**The formation energy of crystals that contain gallium and the choice of a crystal**

The question is which of 13 crystals that contain gallium has a formation energy of -1.241 eV/atom, within 0.080 eV/atom. The formation energy is calculated with PBEsol in VASP 6.6.1, one candidate at a time.

Earlier calculations supply the volume per atom of the candidates, which the table below collects.

```
candidate     structure  volume per atom (Å³)
Ga3InAs4           P3m1                  24.1
GaIn4BN6             P3                  12.8
AlGa2In2N5         Imm2                  12.7
Al6GaBN8             Pm                  10.0
GaIn4Sb3P2         Imm2                  29.3
La4GaAgO8          C2/m                  14.6
GaFe2Sb          Pmn2_1                  14.7
TiGa3O6              R3                  10.0
TaGaO2             R-3m                  12.8
ScGaTe2H2          Pmm2                  17.6
Al2Ga2SbAsP2         C2                  22.8
Sc2GaN3              Cm                  12.6
MgTi2Ga           I-4m2                  16.6
```

In crystals that contain gallium, as earlier results show, the formation energy mostly rises with the volume per atom, being higher where the volume per atom is larger, and the choice follows this.

1. The calculation for GaIn4BN6, taken first, yields -0.148 eV/atom.
2. Since the result is too high, Al6GaBN8 is taken next, with its smaller volume per atom of 10.0 Å³. It gives -1.266 eV/atom.

The result meets the target of -1.241 eV/atom within the tolerance, so this is the crystal sought.